**Adjustment of strain along [110] under uniaxial stress to set the mean nearest-neighbour distance of Zr3Pd5 (P4/mmm)**

At which strain along [110] under uniaxial stress does the mean nearest-neighbour distance of Zr3Pd5 (P4/mmm) come to 2.786 Å, within 0.001 Å? Runs with r2SCAN in VASP 6.6.1 were made to find out. The set of settings was fixed in advance at 0, +0.75, +1.5 and +2.25 %, so runs could be made at these values only.

At 0 %, the first run gave 2.799 Å. After the first run at an extreme setting gave a value that was too high, the search was limited to settings on one side. The result for +1.5 % was 2.786 Å. The value lay within the tolerance, which ended the search.